Which of 10 crystals of space group R3 that contain silicon has a density of 7.008 g/cm³, within 0.100 g/cm³? The density is calculated with PBEsol in VASP 6.6.1, one candidate at a time. Each candidate's mean atomic mass is already available, as the table shows.

| candidate | mean atomic mass (u) |
|---|---|
| Si3Pb3N8 | 58.4 |
| Os4Si3Ge | 114.7 |
| Fe4Si3Sn | 53.3 |
| Si3Ge3N8 | 29.6 |
| MgHgSi2O6 | 37.7 |
| TiNi4Si3 | 45.9 |
| ZnCdSi2S6 | 42.6 |
| Mg2HfSiO6 | 35.1 |
| CoNi3Si4 | 43.4 |
| Si3Sn3N8 | 39.5 |

For crystals of space group R3 that contain silicon, earlier results show that mean atomic mass and density mostly rise together: a higher mean atomic mass usually means a higher density. The choice follows from this. The first candidate is Si3Ge3N8, with a density of 4.712 g/cm³. The value falls short of the target, which points to a crystal with a higher mean atomic mass. Fe4Si3Sn has 53.3 u, and its calculation gives 7.332 g/cm³. The linear estimate from the last two results is a mean atomic mass of about 50.4 u. Of the crystals left, TiNi4Si3, at 45.9 u, is nearest, and it gives 6.512 g/cm³. We can now state the result of the search. Based on what has been computed and on the rule that directed the choices, the mean atomic mass we are looking for lies between 45.9 u and 53.3 u. No untried candidate falls within these limits. The closest result remains that of Fe4Si3Sn, at 7.332 g/cm³.